### Which strain along [010] under uniaxial stress gives Ge3PbO8 (C2/m) the transverse strain we want

The question here is at which strain along [010] under uniaxial stress the transverse strain of Ge3PbO8 (C2/m) reaches 0.53 %, within 0.06 %. We answer it with PBEsol calculations in VASP 6.6.1. The available settings are -1.6, -0.8, +0.8 and +1.6 %, and no others can be run.

Starting at +0.8 %, we get -0.30 %. So far the result is too low. The physics helps here: a crystal that is stretched in one direction usually shrinks across it. Following that, we go to -1.6 %, which gives 0.64 %. We now know the target is somewhere between -1.6 % and +0.8 %. A run at -0.8 % gives 0.32 %. So the target of 0.53 % is bracketed by two neighbouring settings, -1.6 % and -0.8 %, without either being close enough. The closest result is 0.64 %, for -1.6 %. A linear estimate between the two puts the crossing at about -1.33 %.